I have 11 crystals that contain magnesium to choose from and want one with a transverse speed of sound of 1.9 km/s, within 0.1 km/s. The transverse speed of sound is calculated with MACE-MPA-0+D3(BJ) in MACE, candidate by candidate.

The table shows the volume per atom of the candidates, taken from earlier calculations.

```
candidate    structure  volume per atom (Å³)
MgZnCdO3          P3m1                  13.4
Mg3Zn2CdO6          Cm                  12.6
MgSiP2O8          Amm2                  10.2
MgHg4Te5          Imm2                  34.9
Mg6SiGeSn         Imm2                  22.0
Li2MgO2          P-3m1                   8.5
BaNa2MgPNO8         P3                  12.1
Mg4ZrSnO8         P2/m                  11.5
SrMgTi2O6        Fm-3m                  11.6
Mg3SeO6            R-3                  10.4
MgZn4O5           C2/m                   9.8
```

Earlier results for crystals that contain magnesium show that those with a larger volume per atom mostly have a lower transverse speed of sound. I use this to guide my choice.

First I calculate Mg3SeO6, which gives 4.4 km/s. To bring the value down, I go to a crystal with a larger volume per atom: MgHg4Te5 (34.9 Å³). It gives 1.4 km/s. The value falls short of the target, so I move to Mg6SiGeSn, whose volume per atom of 22.0 Å³ is smaller. The calculation gives 3.2 km/s. Here the search comes to an end with no crystal found. Everything I have computed, read together with the rule I followed, points to a volume per atom between 22.0 Å³ and 34.9 Å³. None of the candidates I have left untried lies there. The closest value came from MgHg4Te5, with 1.4 km/s.